SiGe (zinc blende): matching a target minimum direct gap through the pressure

For SiGe (zinc blende), we looked for the pressure at which the minimum direct gap was 3.172 eV, give or take 0.004 eV. We ran G0W0@PBE in VASP 6.6.1 at one setting after another. As a first step, done beforehand, the crystal structures had been relaxed with LDA. We could only run calculations at 0, 2, 4 and 6 GPa, so we limited the search to these settings.

As a starting point we chose 0 GPa. The result was 2.873 eV.
We had started at one end of the range, and the result there was already too low. Because no setting lay further out on that side, the search could only continue in the other direction. The next run used 2 GPa and returned 3.123 eV.
The last step went the right way but not far enough. We moved further, to 6 GPa, and got 3.184 eV.
The runs at 2 GPa and 6 GPa bracketed the target. We picked 4 GPa between them and got 3.174 eV.
That was close enough, and the search ended here.
By interpolating between the runs, we found that the value would be exactly 3.172 eV at about 3.92 GPa.